The aim of this part of the work was to locate the strain along [110] under uniaxial stress for which the maximum zone-centre phonon frequency without LO shift of SiO2 (rutile) equals 900 cm⁻¹ within a tolerance of 2 cm⁻¹. The calculations were carried out with PBE in VASP 6.6.1. Since runs are possible only at -1.2, 0, +1.2 and +2.4 %, the answer is restricted to these values.

The first calculation, at 0 %, gives 905 cm⁻¹.

The value is above the target, but a single point cannot reveal which way to move, so a further calculation at +1.2 % was performed. It gives 894 cm⁻¹.

No available setting reached the target of 900 cm⁻¹ within the tolerance. Although it lies between the results for the adjacent settings 0 % and +1.2 %, both miss it, with 0 % coming closest at 905 cm⁻¹. A straight line between the two results would reach the target at about +0.5 %.